Which of 8 crystals that contain potassium has a minimum direct gap of 1.503 eV within 0.200 eV? Candidates calculated in turn with r2SCANh using VASP. Crystal structures were relaxed with PBE before these calculations. Listed below: candidates and mean atomic mass (known beforehand).

```
candidate  structure  mean atomic mass (u)
KCuTe2H2          Pm                 59.98
KNaTe2H2          Pm                 53.22
KLiTe2H2          Pm                 50.54
K2ClF         P4/mmm                 33.16
K5LiSe3        P-62m                 48.82
KHfAsCl2       P-6m2                 72.68
KNaTiF6        F-43m                 24.88
KTiAsCl2       P-6m2                 46.56
```

Among crystals that contain potassium, those with a higher mean atomic mass have mostly had a smaller minimum direct gap in earlier results, so the search uses mean atomic mass as a guide.

KLiTe2H2 first. Result 3.251 eV. Above target. The next candidate, KCuTe2H2, has a higher mean atomic mass of 59.98 u and returns 1.835 eV. Above target, so higher mean atomic mass next: KHfAsCl2, mean atomic mass 72.68 u, gives 1.634 eV. Accepted as the crystal looked for. Total: three runs.